The aim here is to find the biaxial strain in the (001) plane at which CdPTe3 (C2/m) has a volume per atom of 30.338 Å³, to within 0.080 Å³. The runs were done with PBE+D3(BJ) in GPAW. Bear in mind that we can only look at 0, +1.2, +2.4 and +3.6 %, since those are the settings for which runs can be done here.

A first calculation at +3.6 % yields 31.294 Å³.

The value so far is too high. Since stretching a crystal usually gives it more volume, the next setting to try is +1.2 %, which gives 30.283 Å³. The search is finished: the result lies within the tolerance, reached in two runs.